At which pressure does the volume per atom of Au2Bi (P6_3/mmc) come to 22.42 Å³, within 0.02 Å³? The question was answered with SevenNet-0 calculations carried out in SevenNet 0.13.0. Runs are available at 0, 0.5, 1 and 1.5 GPa and at no other settings, which means the setting in question can only be one of these.

A first calculation at 0 GPa yields 22.55 Å³. It is known that pressure lowers the volume per atom. With the current value too high, this pointed the search toward 1 GPa, and the run there gave 22.28 Å³.

A straight line through the last two runs reaches the target at about 0.48 GPa, so the nearest available setting, 0.5 GPa, is taken next and gives 22.41 Å³. This lies within the tolerance, so the search ends here after three runs.